This entry searches 11 crystals of the NiAs type for a density of 7.5 g/cm³, allowing a deviation of 0.3 g/cm³. Each candidate is calculated separately with WC in GPAW 26.7.0.

As a guide, the table below gives the mean atomic mass, which is known for every candidate:

| candidate | mean atomic mass (u) |
|---|---|
| NbS | 62.48 |
| TaN | 97.48 |
| NiAs | 66.81 |
| VN | 32.47 |
| AuSn | 157.84 |
| PdTe | 117.01 |
| ZrN | 52.62 |
| PdSe | 92.70 |
| AuPb | 202.08 |
| NbN | 53.46 |
| AuBi | 202.97 |

The selection is guided by a trend found earlier for crystals of the NiAs type: those with a higher mean atomic mass tend to have a higher density.

1. For AuPb, the first candidate, the calculation yields 13.5 g/cm³.
2. Being too high, this result points to a crystal with a lower mean atomic mass. The choice falls on PdSe (92.70 u), which yields 8.6 g/cm³.
3. Drawing a straight line through the last two points, one expects the target at a mean atomic mass of roughly 68.15 u. NiAs, with 66.81 u, lies nearest to this and yields 7.9 g/cm³.
4. The last two results, joined by a straight line, suggest a mean atomic mass of about 52.02 u. Among the candidates not yet calculated, ZrN (52.62 u) is closest. It gives 7.4 g/cm³.

Since this result is within the tolerance, the crystal in question is the one looked for.